For Ta2O5 (Cmmm), which strain along [010] under uniaxial stress brings the density to 7.890 g/cm³, within 0.007 g/cm³? Each trial is an LDA calculation in SIESTA 5.4.2. The available settings are -2, -1, 0, +1 and +2 %. There are no runs at any other setting.

The first run is at 0 % and gives 7.815 g/cm³. Current value: too low. The physics says that stretching a crystal usually lowers its density, so the next setting is −1 %, and it yields 7.849 g/cm³. On a straight line through the last two results, the target sits at about −2.2 %. At −2 %, the nearest setting, we get 7.886 g/cm³. That meets the target of 7.890 g/cm³ within the tolerance, which ends the search.